Selecting crystals of space group P3m1 by Debye temperature

This entry seeks, among 12 crystals of space group P3m1, one with a Debye temperature of 155 K, within 20 K. The Debye temperature is calculated for one candidate at a time with SevenNet-l3i5 in SevenNet 0.13.0.

Known values of the mean nearest-neighbour distance from earlier calculations are collected for all candidates here.

| candidate | mean nearest-neighbour distance (Å) |
|---|---|
| ZnHgTeSe | 2.60 |
| CrW3MoN5 | 2.14 |
| MnFeNi | 2.43 |
| Al6As5P | 2.45 |
| HfSi7C8 | 1.91 |
| Co2RhIr | 2.52 |
| MgCd2SeS2 | 2.56 |
| Be2Hg2SeS3 | 2.30 |
| MgZnCd2O4 | 2.05 |
| CoPt2W2Si4 | 2.43 |
| YScGaN3 | 2.26 |
| Y2Sc3InN6 | 2.33 |

Earlier results for crystals of space group P3m1 show that those with a larger mean nearest-neighbour distance mostly have a lower Debye temperature. This guides the choice among the candidates. Starting with Al6As5P gives 361 K. Too high a value calls for a larger mean nearest-neighbour distance. The candidate ZnHgTeSe, with 2.60 Å, is calculated next and gives 159 K. With this result, the crystal sought has been found, and the search stops after two runs.